I looked for the biaxial strain in the (010) plane at which ZrTi3O8 (Cmmm) has a density of 4.644 g/cm³, allowing 0.009 g/cm³ either way, and used PBE in VASP for every run. The available settings are -2.4, -1.6, -0.8 and 0 %. No runs are possible between or beyond these values.

I started at 0 %, which gave 4.455 g/cm³. At this point the result was too low. It is known that stretching a crystal usually lowers its density, and that told me which side to search on. The next setting was −1.6 %, with a result of 4.577 g/cm³.

A linear estimate from the last two runs points to about −2.48 %. I used −2.4 %, the closest available setting, and it gave 4.640 g/cm³. Since this lies within the tolerance, no further runs were needed. The search took three runs in total.